At which biaxial strain in the (001) plane does the mean nearest-neighbour distance of ZrFe2Si2 (I4/mmm) reach 2.339 Å, within 0.002 Å? Calculations with PBEsol in Quantum ESPRESSO answer this. The choice of setting is limited to -2.4, -1.2, 0, +1.2 and +2.4 %.

The first run is at 0 %. It gives 2.357 Å. The value so far is too high. We know that stretching a crystal usually moves its atoms apart. So the next setting is -2.4 %. It gives 2.340 Å. This is within the tolerance. The search ends.